PBEsol calculations in VASP, one candidate at a time, are used to find which of 16 crystals of space group R3m reaches a minimum direct gap of 1.9 eV within 0.1 eV. Earlier calculations give the volume per atom of each candidate:

| candidate | volume per atom (Å³) |
|---|---|
| InSiP | 23.45 |
| MgZn2CdS4 | 21.39 |
| ZnAlPS | 19.83 |
| Cs2GeSnI6 | 42.91 |
| Ca2ZrSnO6 | 13.64 |
| Ga3In2N5 | 12.98 |
| Ga2O3 | 10.28 |
| Ge4Sn3Te3Se4 | 25.57 |
| Ti4NiPt3Ge4 | 16.64 |
| Mg2Cd2HgSe5 | 27.56 |
| Ga4InAsP4 | 21.62 |
| Ga3In4As2P5 | 23.86 |
| AlIn3SbP3 | 26.11 |
| Na3LiICl3 | 23.12 |
| Mg2ZnCd4Se7 | 26.77 |
| SnPb4Te4Se | 31.91 |

The choice is guided by earlier results for crystals of space group R3m: those with a larger volume per atom mostly have a smaller minimum direct gap.

The first candidate, Ga3In2N5, gives 0.2 eV. Too low. A smaller volume per atom is needed, so Ga2O3 (volume per atom 10.28 Å³) is calculated, giving 1.9 eV. With this result, the crystal matching 1.9 eV is found.